Tuning the lattice parameter a of Ga2TeSe (P-6m2) by pressure

For Ga2TeSe (P-6m2), we look for the pressure that gives a lattice parameter a of 3.8927 Å within 0.0080 Å, using LDA calculations in CP2K 2026.2. We restrict the calculations to the settings 0, 2, 4 and 8 GPa, since the setup admits no others.

The first run, at 8 GPa, gives 3.7331 Å. The current value is too low. Since pressure usually shortens the lattice parameters, the search moves to 2 GPa, which gives 3.8452 Å. A linear estimate from the last two runs places the target near -0.5 GPa. We run at 0 GPa, the closest setting available, and obtain 3.8917 Å. This is close enough to the target of 3.8927 Å, and the protocol ends after three runs.